Which pressure gives CsCuCl3 (P6_3/mmc) the desired change in volume per atom

We seek the pressure that brings the change in volume per atom of CsCuCl3 (P6_3/mmc) to −5.63 %. The tolerance is 0.30 %. Calculations use PBE in VASP 6.6.1. Calculations are available only at 0.5, 1, 1.5 and 2 GPa.

Run one uses 2 GPa and gives −9.83 %. The search began at an end of the available settings. That result falls short of the target. The next candidate is 1.5 GPa, on the only side left. It yields −7.95 %. A straight line through the last two points meets the target near 0.88 GPa. We take 1 GPa, the nearest setting, which gives −5.76 %. This is within the tolerance of the target, so the search stops.